### Finding a crystal with a wanted surface energy among films with (110) faces that contain tungsten

The question is which of 8 films with (110) faces that contain tungsten reaches a surface energy of 3.58 J/m², with a tolerance of 0.09 J/m². PET-MAD-S 1.6 calculations in UPET test one candidate at a time. The table lists the mean nearest-neighbour distance for each candidate, taken from earlier calculations.

```
candidate      crystal structure    film  mean nearest-neighbour distance (Å)
WMo6(110)                   C2/m   8.7 Å                                 2.56
WGe2(110)                 I4/mmm  14.0 Å                                 2.61
WP2(110)                    C2/m   5.8 Å                                 2.37
TaNbWC3(110)                I4mm   4.4 Å                                 2.17
NbWC2(110)                P4/mmm   6.6 Å                                 2.14
Nb3W(110)                  Fm-3m   4.6 Å                                 2.65
W(110)                       bcc   6.7 Å                                 2.68
WSnTe2S2(110)               Imm2  10.7 Å                                 2.54
```

Within films with (110) faces that contain tungsten, mean nearest-neighbour distance and surface energy mostly rise together in earlier results, with a larger mean nearest-neighbour distance giving a higher surface energy. This guides which candidate comes next.

Calculated first, WMo6(110) gives a surface energy of 3.21 J/m².

The result is too low. Next is Nb3W(110), whose mean nearest-neighbour distance is larger at 2.65 Å, and it gives 2.53 J/m².

Against expectation, the value for Nb3W(110) moves off target. Other factors besides mean nearest-neighbour distance play a part, and the search goes on. Since the value is too low, W(110) follows, with its larger mean nearest-neighbour distance of 2.68 Å. The result is 3.53 J/m².

This crystal is the one that was looked for, so the search ends here.